**Search over the biaxial strain in the (111) plane for a desired band gap of Si3Ge4Sn (P-43m)**

For Si3Ge4Sn (P-43m), the aim is a band gap of 1.39 eV within 0.02 eV. The biaxial strain in the (111) plane is varied, and each setting is calculated with B3PW91 in PySCF 2.15.1. Structural relaxation had been done separately, with PBEsol, prior to the calculations reported here. Only the settings -2.25, -1.5, -0.75 and 0 % were available for the runs.

A first calculation at 0 % gives a value of 1.47 eV. With the first run at the extreme setting and its value too high, there is no room to move outward. The search proceeds with -0.75 % and obtains 1.40 eV. Since this matches the target of 1.39 eV within the tolerance, no further runs are needed.